The question addressed here is which pressure gives La2ScTiO6 (P4/mmm) a lattice parameter c of 7.998 Å, with a tolerance of 0.005 Å. The answer is obtained from PBE calculations in VASP 6.6.1. Calculations are available only at the following settings: 0, 2, 4 and 8 GPa.

A first calculation is carried out at 0 GPa. It gives 8.025 Å.

At this stage the result is too high. It is known that pressure usually shortens the lattice parameters. The search therefore moves to 4 GPa, where the calculated value is 7.967 Å.

Fitting a straight line to the two most recent runs gives an estimate of about 1.9 GPa. The nearest setting that can be used is 2 GPa, where the result is 7.995 Å.

This result is within the tolerance, and the search ends after three runs.